At which thickness of a film with (110) faces does the minimum direct gap of InN (zinc blende) come to 0.435 eV, within 0.040 eV? Calculations with PBEsol in VASP 6.6.1 answer this. Runs are possible at 3.5, 7.1, 10.6 and 14.1 Å only.

A first run at 14.1 Å returns 0.313 eV.

The opening run takes the outermost setting and falls short of the target. No setting lies further out, so the next candidate is 10.6 Å. It gives 0.461 eV. The value falls within the tolerance of the target, which ends the search.